### Searching over the strain along [001] under uniaxial stress for a wanted maximum zone-centre phonon frequency without LO shift in AlGaB2N4 (Cm)

We look for the strain along [001] under uniaxial stress that brings the maximum zone-centre phonon frequency without LO shift of AlGaB2N4 (Cm) to 979 cm⁻¹ (tolerance 4 cm⁻¹), calculating with PBEsol in VASP. The choice is limited to -3, -1.5, 0, +1.5 and +3 %. Settings in between can't be run.

At 0 %, the result is 1016 cm⁻¹. The value is above the target. To see which way the setting acts, we try −3 % and get 1052 cm⁻¹. Going by a straight line through the last two results, the target should be near +3.1 %. At +3 %, the nearest setting, we get 979 cm⁻¹. That is within the tolerance, so the search stops here.